Target: a net spin moment per atom of 2.148 μB, within 0.070 μB. The candidates are 14 films that contain cobalt. Their net spin moment per atom is calculated one by one with PBE in the unnamed plane-wave code.

Earlier calculations supply the density of states near the Fermi level. The table gives it for every candidate.

\begin{tabular}{lrrr}
\hline
candidate & crystal structure & film & DOS within 0.2 eV of the Fermi level (states/eV per atom) \\
\hline
GaCoAgO3(100) & Pmn2\_1 & 8.0 Å & 0.313 \\
Co2Rh3Ir(100) & – & 13 Å, Co at the surface & 1.362 \\
Fe2Co5(100) & C2/m & 3.9 Å & 1.484 \\
Al2CoNi(110) & – & 10 Å, Al at the surface & 0.538 \\
TiAl5Co(001) & – & 13 Å, Ti at the surface & 0.607 \\
ScTaCo2(110) & P4/mmm & 6.5 Å & 0.763 \\
Fe2Co3Pt(100) & – & 8 Å, Pt at the surface & 1.040 \\
La2CoRuO6(010) & P2\_1/c & 8.6 Å & 0.537 \\
Ti2MnCo(110) & P4/mmm & 8.4 Å & 0.826 \\
CoRh(11-20) & WC type & 8.0 Å & 1.372 \\
CoCu3(110) & Fm-3m & 8.1 Å & 1.119 \\
CoSi(110) & CsCl type & 13.8 Å & 0.604 \\
FeCo2Pt(110) & – & 8 Å, Pt at the surface & 1.017 \\
FeCoPd2(110) & Pmmm & 4.4 Å & 1.121 \\
\hline
\end{tabular}

Earlier results cover films that contain cobalt. In them, a larger net spin moment per atom usually accompanies a higher density of states near the Fermi level. That trend guides which candidate comes next. The opening candidate is Ti2MnCo(110), with a result of 0.261 μB. The result is too low. Next comes Fe2Co5(100), with a higher density of states near the Fermi level of 1.484 states/eV per atom. Its value is 2.114 μB. It matches the target of 2.148 μB. The search stops after two runs.